Target formation energy: -0.6656 eV/atom, within 0.1000 eV/atom. Candidates: 13 crystals that contain strontium. Calculated one by one, AM05, SIESTA 5.4.2. Mean atomic mass for all candidates, known beforehand:

| candidate | mean atomic mass (u) |
|---|---|
| Sr2ZrNbS2O4 (I4/m) | 48.75 |
| Sr2ZrMnO6 (P4/mmm) | 41.74 |
| SrScCuS3 (Cmcm) | 48.72 |
| BaSr2Sn3O9 (P4/mmm) | 54.18 |
| BaSrZr2O6 (Amm2) | 50.34 |
| SrLa (CsCl type) | 113.27 |
| SrGa3Pt (I4mm) | 98.37 |
| SrCaCd4Sb4 (C2/m) | 106.44 |
| SrNbO3 (R-3c) | 45.70 |
| Sr2HfPbO6 (I4/m) | 65.69 |
| SrSn2PbSe6 (Imm2) | 100.61 |
| BaSr2Ti3O9 (P4/mmm) | 40.01 |
| BaSrZrTiO6 (Pm) | 46.00 |

Earlier results on crystals that contain strontium: mean atomic mass and formation energy mostly rise together. A higher mean atomic mass usually means a higher formation energy. This guides which candidate to try.

Run 1 is Sr2HfPbO6. Its formation energy comes out at -2.5986 eV/atom.

Under target, so higher mean atomic mass next. Candidate SrLa, mean atomic mass 113.27 u. Result: 0.1793 eV/atom.

Linear estimate: mean atomic mass near 98.80 u. Nearest remaining candidate is SrGa3Pt, at 98.37 u. Got -0.6810 eV/atom.

This crystal is the one we wanted. Search done after three runs.